We look for a crystal with a lattice parameter c of 4.89 Å, within 0.03 Å, among 11 crystals of space group Pmn2_1 that contain nitrogen, calculating one candidate after another with r2SCAN in VASP.

The mean atomic mass of each candidate is already known, and is listed below.

```
candidate  mean atomic mass (u)
GaBAsN                    42.37
Ga2AsN                    57.09
InAlN2                    42.45
HfTiN                     80.12
B2PN                      16.65
HfTaN                    124.48
GaBPN                     31.38
Cd3WN4                    72.14
NbBrN                     62.27
AlBN2                     16.45
ScInN2                    46.95
```

Previous results for crystals of space group Pmn2_1 that contain nitrogen suggest a useful rule: where the mean atomic mass is higher, the lattice parameter c is mostly larger too. The search makes use of this. We start with B2PN, which gives 4.74 Å. To bring the value up, the next choice has a higher mean atomic mass: GaBAsN, at 42.37 u, giving 5.44 Å. Too high, so we turn to a lower mean atomic mass, choosing GaBPN (31.38 u), which gives 5.29 Å. The search ends here without a match. Judging by the results so far and the rule that steered the search, the crystal we are after should have a mean atomic mass between 16.65 u and 31.38 u, yet none of the candidates still untried falls in that window. The nearest result came from B2PN, at 4.74 Å.